Here we look for a pressure that brings the band gap of WMoO6 (P4cc) to 0.770 eV. The tolerance is 0.010 eV. The runs use PBEsol in Quantum ESPRESSO. Keep the available settings in mind. They are 0, 2.5, 5 and 7.5 GPa, and nothing in between.

The first run, at 7.5 GPa, gives 0.981 eV. Since the first setting was at the end of the list and gave a value that is too high, the remaining settings all lie on one side. We take 2.5 GPa. The result is 0.859 eV.

A straight line through the last two points meets the target at roughly -1.1 GPa. So we try 0 GPa next. The result is 0.770 eV. Good, that is within the tolerance. No more runs are needed.